This search addresses the pressure at which Ta5MoC6 (C2/m) attains a lattice parameter a of 16.27 Å (tolerance 0.02 Å), using UPET at the PET-OMat-S level. Runs could be performed at 0, 5, 10 and 20 GPa only.

An initial run at 0 GPa yields 16.36 Å.

The current value was too high. Given that pressure usually shortens the lattice parameters, a run at 5 GPa was carried out, and 16.28 Å was found.

The target of 16.27 Å is thus met within the tolerance, and no further runs were required.